Ga2O3 (C2/m): choice of biaxial strain in the (010) plane for a target mean nearest-neighbour distance

At what biaxial strain in the (010) plane does the mean nearest-neighbour distance of Ga2O3 (C2/m) reach 1.879 Å, within 0.002 Å? Calculations with PET-OMAD-S in UPET 0.3.1 answer this. Runs are available only at -1.5, 0, +1.5 and +3 %.

The first calculation is done at 0 %. It gives 1.868 Å. A value that is too low calls for a change of setting. It is known that stretching a crystal usually moves its atoms apart. This points to +3 %. With +3 %, the value is 1.889 Å.

A straight line through the last two runs reaches the target at about +1.6 %. The nearest available setting is +1.5 %. It gives 1.879 Å. That is within the allowed distance from 1.879 Å. The search is complete.

Each run from the text above appears in the following table. Rows follow the order of the runs.

<table>
<tr><th>strain (%)</th><th>mean nearest-neighbour distance (Å)</th></tr>
<tr><td>0</td><td>1.868</td></tr>
<tr><td>3</td><td>1.889</td></tr>
<tr><td>1.5</td><td>1.879</td></tr>
</table>